At which strain along [100] under uniaxial stress does the volume per atom of MnFeCo2 (P2/m) reach 11.51 Å³, within 0.01 Å³? Calculations with MEAM in LAMMPS answer this. Runs can only be done at 0, +1, +2 and +3 %. Nothing in between is available.

Starting at 0 %, the calculation returns 11.39 Å³. We know that stretching a crystal usually gives it more volume. With the value so far too low, the next setting to try is +1 %. It gives 11.45 Å³. A straight line through the two latest runs crosses the target at about +2.0 %. The run at +2 %, nearest to this, gives 11.51 Å³. The target of 11.51 Å³ is met within the tolerance, and the search finishes after three runs.

All runs from this section appear below in the order of calculation.

```json
[
  {"strain (%)": 0, "volume per atom (Å³)": 11.39},
  {"strain (%)": 1, "volume per atom (Å³)": 11.45},
  {"strain (%)": 2, "volume per atom (Å³)": 11.51}
]
```